Task: among 9 point defects in crystals that contain titanium, find one with a defect formation energy of -2.8 eV ± 0.2 eV. Each candidate is calculated separately with PET-OMat-S in UPET 0.3.1.

Previous calculations provide the outward shift of the neighbours for each candidate, shown in the table.

```
candidate   crystal structure                                              defect  mean outward shift of neighbours (Å)
ZrTi2N3                I4/mmm                        Ti vacancy, cell of 29 atoms                                  0.09
HfTiVN3                  P3m1                        Hf vacancy, cell of 23 atoms                                  0.06
TiAlC2                   R-3m                 Ti-on-Al antisite, cell of 28 atoms                                 -0.01
Hf3TiN4                  C2/m          Hf vacancy (site 3 of 4), cell of 47 atoms                                  0.05
Ti4CrFe2Ni                R3m                 Cr-on-Ni antisite, cell of 32 atoms                                 -0.01
MgTiB2O6                  R-3                         B vacancy, cell of 39 atoms                                  0.32
Ti3NbAl2C2               P3m1          Ti vacancy (site 2 of 3), cell of 31 atoms                                  0.09
HfTi2CN2                 P3m1  Ti vacancy (next to 3 C and 3 N), cell of 23 atoms                                  0.08
HfTiN2                 P4/mmm                        Ti vacancy, cell of 31 atoms                                  0.10
```

The outward shift of the neighbours serves as a guide here, since earlier results for point defects in crystals that contain titanium show that a larger outward shift of the neighbours mostly comes with a higher defect formation energy.

Starting with the Ti vacancy in HfTi2CN2, the defect formation energy comes out at 5.3 eV. Too high, so next comes a crystal with a smaller outward shift of the neighbours: the Ti-on-Al antisite in TiAlC2, at -0.01 Å. It gives -2.8 eV. This is the crystal that was looked for. Total: two runs.